Calculations with PBE in SIESTA are used to find the strain along [010] under uniaxial stress at which Ba2ScTaO6 (Amm2) has a band gap of 1.640 eV, within 0.007 eV. Runs are possible only at the following settings: -0.5, 0, +0.5 and +1 %.

The first run, at 0 %, gives 1.542 eV. The value falls short of the target. Since the direction is not known from a single run, a second run is made at +0.5 %, giving 1.590 eV. A linear estimate from the last two runs places the target at about +1.02 %. The run is made at +1 %, the nearest available setting, and gives 1.641 eV. The target of 1.640 eV is thereby met within the tolerance. No further runs are needed.